Here the question is which of 12 crystals of space group I4mm reaches an elastic constant C33 of 497 GPa, within 20 GPa. The candidates are calculated with PET-MAD-S 1.6 in UPET, one at a time. The table below lists the formation energy of each candidate, taken from earlier calculations.

| candidate | formation energy (eV/atom) |
|---|---|
| YScInN3 | -1.35 |
| AlGaInSb3 | -0.01 |
| BaIn2AgIr | -0.34 |
| AlGaInN3 | -0.42 |
| Zr3Hf4C3N4 | -1.63 |
| AlGaInP3 | -0.20 |
| Ti3W2MoSi3 | -0.23 |
| NbW2Si5Ge | -0.30 |
| AlGaInAs3 | -0.17 |
| ZrHf2Nb2N5 | -1.64 |
| HfTaNbN3 | -1.41 |
| WSiGe | -0.06 |

Among crystals of space group I4mm, earlier results show a general pattern: where the formation energy is higher, the elastic constant C33 is mostly lower. This helps guide the search.

The first candidate is WSiGe, with an elastic constant C33 of 413 GPa. Below the target: a lower formation energy is needed, and AlGaInN3, at -0.42 eV/atom, gives 222 GPa. The rule of thumb does not hold for AlGaInN3, whose result lies further from the target. Clearly more than the formation energy counts here, and we continue. As the value falls short of the target, a crystal with a lower formation energy is chosen next. This is Zr3Hf4C3N4, at -1.63 eV/atom, and the result is 492 GPa. Since the result lies within the tolerance of the target, this is the crystal we were searching for.